The aim is to find the strain along [11-20] under uniaxial stress at which the band gap of GaAlP2 (P3m1) reaches 1.213 eV, within 0.010 eV. Calculations with PBEsol in the unnamed plane-wave code are used. Only the settings -3, -2, -1 and 0 % are accessible to the calculations.

A first run at 0 % gives 1.395 eV. With the value of the first run too high at the extreme setting, the search can proceed in one direction only. It continues with -1 %, giving 1.306 eV.

Fitting a straight line to the last two runs puts the target near -2.0 %. At -2 %, the nearest available setting, the result is 1.215 eV. With the target of 1.213 eV met within tolerance, no further run is needed. The search took three runs.